Using MACE-MPA-0 in MACE 0.3.16, we look for the thickness of a film with (110) faces at which HgSe (zinc blende) has a mean nearest-neighbour distance of 2.6542 Å, give or take 0.0010 Å. The settings we can compute are limited to 6.6, 11.1, 15.5 and 19.9 Å.

To begin with, we calculate at 19.9 Å and get 2.6768 Å.

A first run at the outermost setting gave a value that was too high. The only way to go from there is toward the other end, so we tried 11.1 Å next and got 2.6664 Å.

The last step helped but did not go far enough, so we move on to 6.6 Å. The result there is 2.6542 Å.

This meets the target of 2.6542 Å within the tolerance, so no further runs are needed.

For reference, here are all the runs described above, in the order we made them.

| thickness (Å) | mean nearest-neighbour distance (Å) |
|---|---|
| 19.9 | 2.6768 |
| 11.1 | 2.6664 |
| 6.6 | 2.6542 |